For NiSi (Pnma), runs with PBE in VASP search for the strain along [001] under uniaxial stress that brings the uniaxial stress to 1.70 GPa, within 0.20 GPa. Runs are possible only at -2, -1, +1 and +2 %.

A first calculation at -1 % returns -1.41 GPa.

So far the result is too low. Because more stretching needs more tensile stress, the search turns to +2 %. The run there gives 2.06 GPa.

Results at -1 % and +2 % lie on either side of the target. At +1 %, between them, the value is 1.31 GPa.

Between +1 % and +2 % lies the target, 1.70 GPa, but neither of these neighbouring settings comes within the tolerance. +2 % gives the closest result, 2.06 GPa. Interpolating linearly between the two results gives an estimate of about +1.5 %.

Each run named in the text is listed here, earliest first.

| strain (%) | uniaxial stress (GPa) |
|---|---|
| -1 | -1.41 |
| 2 | 2.06 |
| 1 | 1.31 |